## Screening crystals that contain selenium for a chosen value of density

Using r2SCAN in GPAW, we calculate the density of 14 crystals that contain selenium one at a time until one reaches 6.137 g/cm³, within 0.200 g/cm³. The following list gives the known mean atomic mass for all candidates.

| candidate | structure | mean atomic mass (u) |
|---|---|---|
| Ag2Se | P2_12_12_1 | 98 |
| MgSe | NiAs type | 52 |
| ZnHgSeS | P3m1 | 94 |
| MnSeO4 | Cmcm | 33 |
| Sn2SeS | P4/mmm | 87 |
| Na3VSe4 | I-43m | 54 |
| MgSe2 | R-3m | 61 |
| Na3SbSe4 | I-43m | 63 |
| TlAg2Se2 | I4/mmm | 116 |
| ZnCd2TeSe2 | P3m1 | 96 |
| CuBSe2 | I-42d | 58 |
| NaBiSe2 | R-3m | 97 |
| Ge8Se5S3 | C2/m | 67 |
| ZnHgSeS | R3m | 94 |

Since earlier results for crystals that contain selenium show that a higher mean atomic mass mostly comes with a higher density, we choose the next candidate with this in mind. We start with Sn2SeS and obtain a density of 5.597 g/cm³. Since the result is below the target, we turn to a crystal with a higher mean atomic mass, namely ZnCd2TeSe2 (96 u). It gives 5.577 g/cm³. With ZnCd2TeSe2, the value moved away from the target instead of towards it, which shows that the mean atomic mass is not the only factor. We continue the search. Since the result is below the target, we turn to a crystal with a higher mean atomic mass, namely Ag2Se (98 u). It gives 8.097 g/cm³. Since the result is above the target, we turn to a crystal with a lower mean atomic mass, namely NaBiSe2 (97 u). It gives 6.017 g/cm³. This crystal satisfies the target of 6.137 g/cm³, which ends the search.